## The share of Ga replaced by Zn required for a chosen lattice parameter c in Ga2Te5 (I4/m)

The lattice parameter c of Ga2Te5 (I4/m) depends on the share of Ga replaced by Zn. We seek the setting that gives 6.918 Å, within 0.003 Å, using calculations with r2SCAN in the unnamed code. Calculations are available only at the following settings: 0, 6.25, 12.5 and 25 %.

The first run, at 25 %, gives 6.981 Å. The first run was made at the extreme setting, and the value obtained is too high. Only settings on one side remain, so 12.5 % is taken next. It gives 6.950 Å. Since the last step moved toward the target without reaching it, we continue to 6.25 %, where the result is 6.934 Å. The last step went in the right direction but not far enough, so we go further, to 0 %. This gives 6.919 Å. The result is within the tolerance, so the target of 6.918 Å is met and no further runs are needed.